Question: which of 13 films that contain oxygen has an electron affinity of 2.03 eV, within 0.20 eV? The electron affinity is calculated with revPBE in SIESTA, one candidate at a time. The atomic positions and cells were relaxed with PBEsol before this step. We start from known values. Earlier calculations give the following band gap for the candidates:

| candidate | crystal structure | film | band gap (eV) |
|---|---|---|---|
| Y3AlO6(010) | Cm | 5.2 Å | 3.0 |
| MgSiO3(001) | C2/m | 16.5 Å | 2.9 |
| SiGeO4(001) | P-42_1m | 16.7 Å | 0.9 |
| ZrTiO4(100) | C2/m | 10.1 Å | 2.0 |
| Sr2HfSnO6(100) | I4/m | 8.5 Å | 2.6 |
| BaScIO2(100) | Cmcm | 12.1 Å | 1.8 |
| CaFeSO(11-20) | P6_3mc | 3.7 Å | 0.5 |
| ZrO2(001) | P2_1/c | 10.4 Å | 3.6 |
| Sc2O3(0001) | R-3c | 4.7 Å | 2.7 |
| HfO2(100) | P4_2/nmc | 3.6 Å | 4.0 |
| Ca2CuO3(010) | Immm | 7.6 Å | 0.6 |
| Lu2Si2O7(110) | C2/m | 15.8 Å | 4.4 |
| SiO2(10-10) | – | 7 Å, O at the surface | 2.0 |

For films that contain oxygen, a larger band gap mostly goes with a smaller electron affinity. We use this to pick the next candidate.

1. SiO2(10-10) is calculated first. It gives 5.25 eV.
2. Too high. Next comes a crystal with a larger band gap, Lu2Si2O7(110) (4.4 eV). Result: 1.93 eV.

That is close enough to 2.03 eV. This crystal is the answer.